Sought is the pressure that brings the lattice parameter a of TiCo6SiGe5 (P6mm) to 4.77 Å, to within 0.01 Å, as calculated with LDA in CP2K. Results can be obtained for 0, 5, 10 and 15 GPa, and for no other settings.

Starting at 0 GPa, the result is 4.89 Å. The value so far is too high. Since pressure usually shortens the lattice parameters, the next setting is 10 GPa, which gives 4.81 Å. By a linear estimate from the last two runs, the target lies near 15.0 GPa. The closest setting available, 15 GPa, gives 4.77 Å. The search therefore ends here, after three runs, with a result close enough to 4.77 Å.